Target density of CsTiCl3 (cubic perovskite): search over share of Cl replaced by I

At which share of Cl replaced by I does the density of CsTiCl3 (cubic perovskite) reach 3.78 g/cm³, within 0.06 g/cm³? Calculations with PBEsol in GPAW answer this. No settings other than 0, 33.3, 66.7 and 100 % are available for runs.

Starting at 33.3 % gives 4.30 g/cm³. Too high. With one run the direction is unknown, so a second run is made at 66.7 %: 4.73 g/cm³. The result moved away from the target, so 0 %, on the other side, is next: 3.81 g/cm³. This is within the tolerance. The search is complete after three runs.